# Search of crystals of two elements for a wanted minimum direct gap

The question is which of 12 crystals of two elements has a minimum direct gap of 4.306 eV, within 0.200 eV. The minimum direct gap is calculated with PBE in ABINIT, one candidate at a time. All calculations start from structures already relaxed with PBE+D3(BJ).

The table lists the known mean atomic mass for each candidate.

| candidate | mean atomic mass (u) |
|---|---|
| CaBr2 (rutile) | 66.6 |
| MoSe2 (P6_3/mmc) | 84.6 |
| GaSe (P6_3mc) | 74.3 |
| GaTe (P-6m2) | 98.7 |
| WS2 (R3m) | 82.7 |
| Nb2O5 (C2/m) | 38.0 |
| InS (P-6m2) | 73.4 |
| Sb2S3 (R-3m) | 67.9 |
| Nb2O5 (P2_1/m) | 38.0 |
| WS2 (P6_3/mmc) | 82.7 |
| CaBr2 (Pnnm) | 66.6 |
| GaSe (P-6m2) | 74.3 |

Going by earlier results for crystals of two elements, those with a higher mean atomic mass mostly have a smaller minimum direct gap. This guides which one to try.

1. First up is WS2 (P6_3/mmc), which gives 1.837 eV.
2. The value falls short, so the choice falls on CaBr2 (rutile), which has a lower mean atomic mass of 66.6 u. It gives 4.416 eV.

Close enough: this is the crystal that was wanted.